# Finding the pressure that gives ZrHfIn2Si2 (P-3m1) a chosen density of states near the Fermi level

Using PBE in VASP, we look for the pressure at which ZrHfIn2Si2 (P-3m1) has a density of states near the Fermi level of 0.654 states/eV per atom, give or take 0.004 states/eV per atom. The available settings are 0, 2, 4, 6 and 8 GPa. Calculations at any other setting cannot be requested.

Our first setting is 6 GPa. The result is 0.673 states/eV per atom. Since the result is too high and a single point says nothing about the direction, we add a run at 4 GPa, which gives 0.694 states/eV per atom. Fitting a straight line to the last two runs places the target at about 7.8 GPa. We take 8 GPa, the nearest available setting, which yields 0.655 states/eV per atom. The result is within the tolerance, which ends the search.